**Finding a crystal with a chosen change in volume per atom among gold-doped crystals**

This section searches 12 gold-doped crystals for a change in volume per atom of 1.634 %, with a tolerance of 0.090 %. The change in volume per atom is calculated for each candidate in turn, with PBEsol in VASP.

Earlier calculations give the distance to the site's neighbours of each candidate, as listed below.

| candidate | crystal structure | defect | mean distance to neighbours (Å) |
|---|---|---|---|
| ZnGeN2 | R3m | Au-doped, cell of 28 atoms | 2.17 |
| Ba2ZnTeO6 | Fm-3m | Au-doped, cell of 40 atoms | 2.18 |
| TiZnO3 | R3c | Au-doped, cell of 40 atoms | 2.28 |
| IrMo3 | Pm-3n | Au-doped, cell of 32 atoms | 2.79 |
| HgTe | zinc blende | Au-doped, cell of 32 atoms | 2.69 |
| Cu | hcp | Au-doped, cell of 36 atoms | 2.59 |
| ScAg | CsCl type | Au-doped, cell of 32 atoms | 2.90 |
| Mg5ZnO6 | Cmmm | Au-doped, cell of 48 atoms | 2.28 |
| SrPd2Ge2 | I4/mmm | Au-doped, cell of 25 atoms | 2.57 |
| CuPt | R-3m | Au-doped, cell of 32 atoms | 2.69 |
| LiAl | I4_1/amd | Au-doped, −0.75% biaxial strain in the (001) plane, cell of 32 atoms | 2.71 |
| Ti2Al2RhRu3 | P4/mmm | Au-doped, cell of 32 atoms | 2.86 |

In earlier results for gold-doped crystals, distance to the site's neighbours and change in volume per atom have mostly moved in opposite directions, a larger distance to the site's neighbours going with a smaller change in volume per atom. This helps decide which candidate to try.

1. The search starts with Au-doped IrMo3, whose change in volume per atom comes out as 0.432 %.
2. The result is below the target. The next candidate, Au-doped SrPd2Ge2, has a smaller distance to the site's neighbours of 2.57 Å and gives 0.681 %.
3. That is too low, so a crystal with a smaller distance to the site's neighbours comes next: Au-doped TiZnO3, whose distance to the site's neighbours is 2.28 Å. It gives 1.655 %.

This is the crystal the search was looking for, found after three runs.